Which of 12 crystals with the wurtzite structure had a band gap of 2.14 eV, within 0.20 eV? To find out, we calculated the band gap of one candidate at a time, using SCAN in VASP.

We already had the mean atomic mass of all candidates, as shown in the table below.

| candidate | mean atomic mass (u) |
|---|---|
| GeSn | 95.67 |
| GaSb | 95.74 |
| CdSe | 95.69 |
| GaAs | 72.32 |
| BeO | 12.51 |
| AuS | 114.52 |
| AlN | 20.49 |
| MgO | 20.15 |
| GaP | 50.35 |
| VN | 32.47 |
| InAs | 94.87 |
| AlAs | 50.95 |

We used a trend seen in earlier results for crystals with the wurtzite structure: those with a higher mean atomic mass mostly had a smaller band gap. This guided which candidate we picked. The first candidate was GaSb, and its band gap came out as 0.00 eV. Too low. We moved to a crystal with a lower mean atomic mass and chose GaAs, at 72.32 u. Its result was 0.67 eV. We drew a straight line through the last two results. It reached the target at a mean atomic mass of about 20.94 u, so we took AlN, the closest remaining candidate at 20.49 u. It gave 4.95 eV. From a linear estimate through the last two points, the target lay near a mean atomic mass of 54.52 u. The nearest candidate left was AlAs, with 50.95 u. Its result was 2.04 eV. Since this matched the target of 2.14 eV closely enough, we had found the crystal we wanted.